Setting the basal-plane thermal expansion coefficient at 300 K of CaMg2Sb2 (P-3m1) by varying the pressure

Calculations with PBEsol in VASP are used to find a pressure for CaMg2Sb2 (P-3m1). At that setting, the basal-plane thermal expansion coefficient at 300 K should equal 6.79 ×10⁻⁶/K within 0.30 ×10⁻⁶/K. Calculations are available only at the following settings: 0, 2, 4, 6 and 8 GPa.

We begin at 0 GPa. The result is 12.36 ×10⁻⁶/K. The value from the first run is too high. That run used the outermost setting, so nothing lies further in that direction. We therefore turn to 2 GPa, and obtain 10.12 ×10⁻⁶/K. The direction was correct, yet the target was not reached. We continue to 6 GPa. The result is 7.53 ×10⁻⁶/K. Drawing a straight line through the last two points, we expect the target near 7.1 GPa. The run at 8 GPa, the nearest setting, gives 6.73 ×10⁻⁶/K. At 8 GPa, the result of 6.73 ×10⁻⁶/K is acceptable. The search is complete.